Pressure required for a target change in volume per atom of Be (hcp)

The pressure is sought at which Be (hcp) has a change in volume per atom of -7.32 % within 0.50 %. Each run is a PET-OMAD-S calculation in UPET. Calculations are available only at 4, 8, 12 and 16 GPa.

The first run, at 12 GPa, gives -8.25 %. Since the result is too low and the direction is not yet known, a second run at 16 GPa follows, giving -10.45 %. Since the last step led away from the target, the search turns to 8 GPa, giving -5.72 %. Between the neighbouring settings 8 GPa and 12 GPa, the results pass the target -7.32 % without either coming within the tolerance. Setting 12 GPa comes closest, with -8.25 %. By linear interpolation the target would be reached at about 10.5 GPa.